**Matching a chosen formation energy within a set of crystals that contain lead**

We calculate the formation energy of 12 crystals that contain lead with PBEsol in VASP 6.6.1, one candidate at a time, until one comes within 0.090 eV/atom of −0.851 eV/atom.

The table below lists the mean atomic mass of each candidate, which is already known.

| candidate | structure | mean atomic mass (u) |
|---|---|---|
| Cs2VPbBr6 | Fm-3m | 100.3 |
| RuPbO3 | Imma | 71.3 |
| La8Sn5Pb | I-4 | 136.6 |
| CaTa2PbO6 | I-42m | 70.5 |
| Mg3Pb3Se2S4 | Cm | 81.7 |
| SiGePb2O8 | I-4 | 53.6 |
| CdPb3Te3Se | Pmmm | 149.5 |
| Rb4MoPbCl12 | R-3m | 59.5 |
| CaSn2PbO6 | Amm2 | 58.1 |
| HgPb2Te2Se | I4/mmm | 158.2 |
| Y2TiPbO6 | R32 | 52.9 |
| SrYPb6 | Fm-3m | 177.5 |

Previous results for crystals that contain lead show formation energy mostly increasing with mean atomic mass, so the candidates are chosen with that in mind.

Our first calculation is for Rb4MoPbCl12, with a result of −1.416 eV/atom. That is too low, so we move to a crystal with a higher mean atomic mass: Mg3Pb3Se2S4, at 81.7 u. It gives −0.911 eV/atom. This is the crystal we were looking for, and the search ends here.